We look for the biaxial strain in the (010) plane at which the strain normal to the plane of TiPO4 (Cmcm) equals 0.9 %, allowing a tolerance of 0.1 %. The answer comes from calculations with PBEsol in VASP. The runs were limited to -1, -0.5, +0.5 and +1 %, and any answer has to be chosen from among these settings.

At −0.5 %, the starting point, the result is 0.4 %. The value so far is too low. Since a crystal that is stretched in a plane usually gets thinner across it, the next setting to try is −1 %, which gives 0.9 %. This is within the tolerance, so the search ends here.